Candidates are calculated one after another until one has a volume per atom of 23.9 Å³, within 0.7 Å³. The pool holds 10 crystals that contain aluminium. The method is PBE+D3(BJ) in GPAW.

The table gives the known mean atomic mass for every candidate.

\begin{tabular}{lrr}
\hline
candidate & structure & mean atomic mass (u) \\
\hline
Al5Ga2InTe3Se5 & Pm & 72.93 \\
AlGa9In2Se3S9 & P31m & 58.73 \\
LiAlI4 & I4\_1md & 90.25 \\
TaAlTe4 & P2/m & 119.72 \\
AlCuAsI & R3m & 73.09 \\
Al2GaN3 & I-4m2 & 27.62 \\
AlGaAsP & R3m & 50.65 \\
AlGaTeSe & Pm & 75.82 \\
AlOF & Pmmn & 20.66 \\
Al2Ag2Se3S & P3m1 & 67.33 \\
\hline
\end{tabular}

The choice of candidate follows a rule for crystals that contain aluminium. In earlier results, a higher mean atomic mass mostly came with a larger volume per atom.

1. First, AlGaTeSe is calculated. It gives 27.2 Å³.
2. This is above the target. The next candidate should have a lower mean atomic mass. The choice is Al2Ag2Se3S (67.33 u), which gives 23.7 Å³.

This is the crystal sought. The search stops after two runs.